A crystal with a given minimum direct gap among crystals that contain gallium

The task is to find, among 9 crystals that contain gallium, a crystal whose minimum direct gap is 4.16 eV within 0.10 eV. Each candidate is calculated in turn with r2SCAN, using the unnamed code.

Each candidate comes with its mean atomic mass, which is already known:

| candidate | structure | mean atomic mass (u) |
|---|---|---|
| ScGa2InO6 | R3 | 39.5 |
| Al2Ga4As3P3 | P1 | 54.2 |
| AlGa3As3P | Pmm2 | 61.5 |
| AlGa2As3 | I-4m2 | 65.2 |
| TaGaCd2As4 | Pmm2 | 96.9 |
| K2GaBO4 | F-43m | 27.8 |
| GaHO2 | Pnma | 25.7 |
| GaAl3N4 | P-43m | 25.8 |
| AlGa2In3P6 | P31m | 58.1 |

Earlier results for crystals that contain gallium show that those with a higher mean atomic mass mostly have a smaller minimum direct gap. This guides the choice of the next candidate.

Starting with Al2Ga4As3P3, the minimum direct gap comes out as 1.84 eV. The value falls short of the target. A crystal with a lower mean atomic mass is next, GaHO2 with 25.7 u, and it gives 4.38 eV. A straight line through the last two results puts the target at a mean atomic mass of about 28.2 u. Of the remaining candidates, K2GaBO4 comes nearest, at 27.8 u, and gives 4.22 eV. Its value matches the target of 4.16 eV within the tolerance, so this is the crystal we were looking for.